The share of Se replaced by Te at which MgSe (rock salt) attains a specified shear modulus

The shear modulus of MgSe (rock salt) is to be brought to 46 GPa, within 1 GPa, by adjusting the share of Se replaced by Te. All runs use HSE12 in the unnamed code. The admissible settings are limited to 0, 16.7, 66.7, 83.3 and 100 %.

Starting at 66.7 %, the value obtained is 37 GPa.

Being too low, the result calls for a second run to establish the direction. At 100 %, the value is 34 GPa.

Since the previous step was in the wrong direction, the search turns to 0 %. The result is 46 GPa.

This meets the target within the tolerance. The search concludes after three runs.